Strain along [0001] under uniaxial stress required for a target band gap in LaYAl2O6 (R32)

LaYAl2O6 (R32): the strain along [0001] under uniaxial stress is sought at which the band gap equals 4.378 eV within 0.004 eV. Runs use LDA in GPAW. The calculations use structures relaxed earlier with PBE. Runs are available only at -3, -2, -1 and 0 %.

The first run, at 0 %, gives 4.460 eV. Run one sat at the edge of the available settings and came out too high. With one side left to search, -1 % is next. Result: 4.432 eV. By a linear estimate the target lies at about -2.9 %. The next run is at the nearest available setting, -3 %: 4.378 eV. The result lies within tolerance. Total: three runs.